# The electronic permittivity of crystals of space group P31m: a search for a target value

The question is this. Which of 12 crystals of space group P31m has an electronic permittivity of 4.7, within 0.2? The electronic permittivity is calculated for one candidate at a time, with PBE in VASP. The minimum direct gap of each candidate is known from earlier calculations. The values are listed below.

```
candidate   minimum direct gap (eV)
Al5InN6                       2.929
Si5GeC6                       2.380
Al6As5P                       1.767
AlGa5N6                       2.090
Al5InAs6                      1.336
Si5SnC6                       2.469
Al3Ga2InN6                    2.019
AlB5N6                        5.155
Si5PbC6                       2.530
ZrSi5C6                       1.404
Al5InP6                       2.093
Al5GaP6                       2.117
```

Earlier results for crystals of space group P31m show a pattern. Those with a larger minimum direct gap mostly have a lower electronic permittivity. This guides the choice of candidates.

1. The first candidate is ZrSi5C6. Its electronic permittivity comes out as 9.1.
2. This is too high. The next candidate should have a larger minimum direct gap. We take Al5InN6, with a minimum direct gap of 2.929 eV. It gives 5.0.
3. The result lies above the target. We therefore turn to a crystal with a larger minimum direct gap: AlB5N6, at 5.155 eV. Its value is 4.7.

This is the crystal we were looking for.